**Biaxial strain in the (0001) plane required for a target maximum zone-centre phonon frequency without LO shift in LaYAl2O6 (R32)**

Calculations with PBE in VASP determine the biaxial strain in the (0001) plane at which the maximum zone-centre phonon frequency without LO shift of LaYAl2O6 (R32) comes to 733.28 cm⁻¹, within 2.00 cm⁻¹. Runs are available only at -1.5, -1, -0.5 and 0 %.

The run at -1 % comes first and gives 748.09 cm⁻¹. Too high, but the direction is not yet known, so the next run is at -0.5 %. It gives 738.25 cm⁻¹. The direction was correct, the step too short. A run at 0 % gives 728.52 cm⁻¹. The target of 733.28 cm⁻¹ falls between the results of the neighbouring settings -0.5 % and 0 %. No setting lies between them, and neither result is within the tolerance. 0 % gives the closest value, 728.52 cm⁻¹. Linear interpolation estimates the crossing at about -0.24 %.